Determination of the pressure at which Si5GeN8 (R-3m) attains a specified lattice parameter c

At which pressure does the lattice parameter c of Si5GeN8 (R-3m) come to 13.9762 Å, to within 0.0060 Å? This is answered here by GFN1-xTB calculations using tblite. The available settings are restricted to 0, 1.5, 3 and 6 GPa.

Starting at 0 GPa, the calculation yields 13.9873 Å. Because pressure usually shortens the lattice parameters, a value that is too high indicates on which side the search should continue. Accordingly, 3 GPa is tried next, and 13.9293 Å is obtained.

Since the target falls between the values obtained at 0 GPa and 3 GPa, a run is made at 1.5 GPa, between them, giving 13.9580 Å. The results for 0 GPa and 1.5 GPa, two adjacent settings, bracket the target of 13.9762 Å, yet neither lies within the tolerance, so no setting can be given. Of the two, 0 GPa comes closest, with 13.9873 Å. The target is reached at about 0.6 GPa when a straight line is drawn between the two results.